**A computational search of crystals of three elements for a specified maximum zone-centre phonon frequency without LO shift**

The maximum zone-centre phonon frequency without LO shift is to be calculated, candidate by candidate, for 14 crystals of three elements until one matches 859.1 cm⁻¹ within 30.0 cm⁻¹. All runs use HSE06 in the unnamed plane-wave code.

The mean atomic mass of each candidate is already known and listed below.

| candidate | mean atomic mass (u) |
|---|---|
| V2FeMo (Heusler) | 63.4 |
| InAgO2 (R-3m) | 63.7 |
| AlGa4Co5 (P4/mmm) | 60.1 |
| Al4GaN5 (R-3m) | 24.8 |
| WMoO6 (P4/n) | 47.0 |
| Ta6CN2 (P-31m) | 125.1 |
| Y3Mg2Al (P-3m1) | 57.1 |
| Pd3PtSi8 (Pm-3m) | 61.6 |
| AlWN2 (P3m1) | 59.7 |
| HfTaGe (I4/mmm) | 144.0 |
| KNbO3 (P4mm) | 36.0 |
| BeCu3Te4 (P-43m) | 88.8 |
| Si6GeC5 (P31m) | 25.1 |
| SrGa2Au3 (P6/mmm) | 136.3 |

The choice of the next candidate follows a trend seen in earlier results for crystals of three elements: a higher mean atomic mass mostly accompanies a lower maximum zone-centre phonon frequency without LO shift.

First, BeCu3Te4 is calculated, yielding 474.9 cm⁻¹. This is too low, so a crystal with a lower mean atomic mass follows: KNbO3, with 36.0 u. It gives 663.3 cm⁻¹. To raise the result, the search moves to a lower mean atomic mass with Al4GaN5 (24.8 u), which gives 868.5 cm⁻¹. This crystal meets the target of 859.1 cm⁻¹ within the tolerance, so the search stops here.